### Finding the strain along [100] under uniaxial stress that gives V5SiB2 (I4/mcm) the wanted volume per atom

Let's find, for V5SiB2 (I4/mcm), the strain along [100] under uniaxial stress at which the volume per atom is 10.92 Å³, allowing 0.01 Å³ either way. The calculations are done with PBEsol in GPAW 26.7.0. Our options for the calculation are -1.2, 0, +1.2 and +2.4 %. Any answer has to be one of these.

We start at 0 % and get 10.99 Å³.
With the value too high, and given that stretching a crystal usually gives it more volume, the next setting to try is -1.2 %. It gives 10.92 Å³.
So we are within the tolerance of the target and can stop here.